Among 12 crystals that contain bismuth, a crystal is sought whose transverse speed of sound lies within 0.05 km/s of 2.55 km/s. The transverse speed of sound is obtained candidate by candidate from PET-OMat-S+D3(BJ) calculations in UPET 0.3.1.

Earlier calculations give the following values of the mean nearest-neighbour distance for the candidates.

```
candidate              mean nearest-neighbour distance (Å)
TaNb2Bi3 (Cm)                                         2.85
BiSb7Te12 (R3m)                                       3.02
Bi3As5Te6 (Pm)                                        2.80
SrBiIO2 (Cmcm)                                        2.54
InBi2SbTe4Se2 (Cm)                                    2.93
TiWBi2O8 (C2)                                         1.96
Ga12BiSb2As3P6 (P1)                                   2.41
Cs5Sr2BiSb2 (I4mm)                                    3.72
AlInBiP (R3m)                                         2.50
Ag2BiPS4 (C2/m)                                       2.60
Cs5Sr2Bi3 (I4/mmm)                                    3.77
TiCoBi (half-Heusler)                                 2.58
```

For crystals that contain bismuth, a larger mean nearest-neighbour distance has mostly been accompanied by a lower transverse speed of sound in earlier results. This relation is used to direct the search. The first candidate is TiWBi2O8, whose transverse speed of sound comes out as 2.64 km/s. Since the value exceeds the target, the next candidate was chosen with a larger mean nearest-neighbour distance. This is Ga12BiSb2As3P6, at 2.41 Å, and the result was 2.68 km/s. For Ga12BiSb2As3P6, the rule of thumb did not hold: the result moved away from the target. Evidently more than the mean nearest-neighbour distance is involved, and the search proceeds. Because the result is too high, a candidate with a larger mean nearest-neighbour distance followed, namely TiCoBi with 2.58 Å. The calculated value is 2.57 km/s. This crystal meets the requirement, and the search is accordingly closed.